### Finding a crystal with a set mean nearest-neighbour distance among crystals of the Cu3Au type that contain palladium

The task is to find, among 11 crystals of the Cu3Au type that contain palladium, a crystal whose mean nearest-neighbour distance is 2.63 Å to within 0.01 Å. Each candidate is calculated separately using SevenNet 0.13.0 with SevenNet-l3i5. Here is the mean atomic mass of every candidate, known in advance.

\begin{tabular}{lr}
\hline
candidate & mean atomic mass (u) \\
\hline
Pd3Ge & 98 \\
ScPd3 & 91 \\
Cu3Pd & 74 \\
AuPd3 & 129 \\
AlPd3 & 87 \\
VPd3 & 93 \\
Pd3Rh & 106 \\
Pd3Sn & 109 \\
TiPd3 & 92 \\
GaPd3 & 97 \\
PdPt3 & 173 \\
\hline
\end{tabular}

I used a trend from earlier results for crystals of the Cu3Au type that contain palladium. Those with a higher mean atomic mass mostly also have a larger mean nearest-neighbour distance.

The first candidate is Pd3Rh, with a mean nearest-neighbour distance of 2.78 Å. Above target, so the next candidate is AlPd3, with a lower mean atomic mass of 87 u. It gives 2.77 Å. Since the result is too high, I moved to Cu3Pd, whose mean atomic mass is lower at 74 u. The result is 2.63 Å. This crystal meets the target of 2.63 Å, and I stopped the search here.